### Choosing the biaxial strain in the (001) plane that gives Ti2Cd (I4/mmm) its target density of states near the Fermi level

Find the biaxial strain in the (001) plane that brings the density of states near the Fermi level of Ti2Cd (I4/mmm) to 0.70 states/eV per atom within 0.01 states/eV per atom. Calculations use vdW-DF-C09 in SIESTA 5.4.2. The available settings are -0.8, 0, +0.8 and +1.6 %. Runs cannot be performed anywhere else.

Starting at +0.8 %, the calculation gives 0.67 states/eV per atom. Too low, but the direction cannot be judged from one point. A second run at -0.8 % gives 0.61 states/eV per atom. A straight line through the last two runs reaches the target at about +1.60 %. The nearest available setting is +1.6 %, which gives 0.70 states/eV per atom. That lies within the tolerance, and the search is complete after three runs.